Which of 15 crystals that contain phosphorus had a transverse speed of sound of 3.050 km/s, within 0.080 km/s? The transverse speed of sound was calculated for one candidate at a time with r2SCAN+rVV10 in VASP 6.6.1.

Before the search, the mean atomic mass was on hand for all candidates:

| candidate | mean atomic mass (u) |
|---|---|
| InP (zinc blende) | 72.9 |
| Al2In2AsP3 (Pm) | 56.4 |
| Ca3PN (Pm-3m) | 33.0 |
| Ga3P2N (P3m1) | 47.5 |
| Ga3As2P (I-4m2) | 65.0 |
| BP (wurtzite) | 20.9 |
| InP (wurtzite) | 72.9 |
| In4AsP3 (P-43m) | 78.4 |
| InBSbP (R3m) | 69.6 |
| Al2In2SbP3 (Pm) | 62.3 |
| AlGaSbP (Pmm2) | 62.4 |
| AlGa2SbP2 (P3m1) | 58.4 |
| AlGaBiP (Pmm2) | 84.2 |
| Ga3AsP2 (P3m1) | 57.7 |
| Al3As2P (I-4m2) | 43.6 |

For crystals that contain phosphorus, earlier results suggested that a higher mean atomic mass usually meant a lower transverse speed of sound, so the search followed that lead.

The first candidate was Ga3As2P, with a transverse speed of sound of 3.186 km/s. The value was too high, pointing to a higher mean atomic mass. The next candidate, InBSbP with 69.6 u, gave 3.031 km/s. With that result, the search had found its crystal after two runs.